## Finding the biaxial strain in the (001) plane that gives SrO2 (Cmcm) a chosen mean nearest-neighbour distance

Problem: find the biaxial strain in the (001) plane for which the calculated mean nearest-neighbour distance of SrO2 (Cmcm) lies within 0.002 Å of 1.847 Å. Method: PBEsol, in CP2K. Only the following settings are available for runs: -1, 0, +1 and +2 %.

A first calculation at +2 % yields 1.863 Å. Here stretching a crystal usually moves its atoms apart. With the value so far too high, that places the next run at +1 %, and the result there is 1.854 Å. A straight line through the last two runs reaches the target at about +0.2 %. The nearest available setting is 0 %, which gives 1.842 Å. Between 0 % and +1 %, which are adjacent settings, the result crosses the target of 1.847 Å. Neither of them is within the tolerance, however. Of the two, 0 % comes closest with 1.842 Å. Drawing a straight line between the two results, we would expect the target at about +0.4 %.